### Selection by ionisation energy within a set of films with (110) faces that contain silicon

To determine which of 10 films with (110) faces that contain silicon has an ionisation energy of 4.7 eV (tolerance 0.1 eV), successive PBE calculations were performed in VASP, one candidate at a time.

Prior calculations have established the mean nearest-neighbour distance of all the candidates, and we summarise them as follows.

```
candidate       crystal structure                     film  mean nearest-neighbour distance (Å)
ZrSiO4(110)              I4_1/amd                    7.1 Å                               1.7338
VCoSi(110)           half-Heusler                    9.6 Å                               2.2852
Lu2Si2O7(110)                C2/m                   10.7 Å                               1.7417
SiS2(110)                       –   14 Å, S at the surface                               2.1096
Y2Si2SeO6(110)                  –  11 Å, Se at the surface                               1.7872
LiSi2N3(110)               Cmc2_1                    4.6 Å                               1.7312
Mg2Si(110)           antifluorite                    9.0 Å                               2.7085
TiNiSi(110)          half-Heusler                    3.9 Å                               2.2859
CoMoSi(110)          half-Heusler                    7.8 Å                               2.3219
HfPtSi(110)          half-Heusler                    4.3 Å                               2.5352
```

Among films with (110) faces that contain silicon, earlier results show that a larger mean nearest-neighbour distance generally goes with a lower ionisation energy. This trend guided the choice of candidates. The initial candidate was Mg2Si(110), whose ionisation energy came out at 3.9 eV. With the result below the target, the search moved to HfPtSi(110), whose mean nearest-neighbour distance is smaller at 2.5352 Å, and obtained 4.0 eV. To raise the value, a candidate with a smaller mean nearest-neighbour distance was selected. CoMoSi(110), with 2.3219 Å, gave 4.7 eV. As the value lies within the tolerance, this is the crystal sought, found after three runs.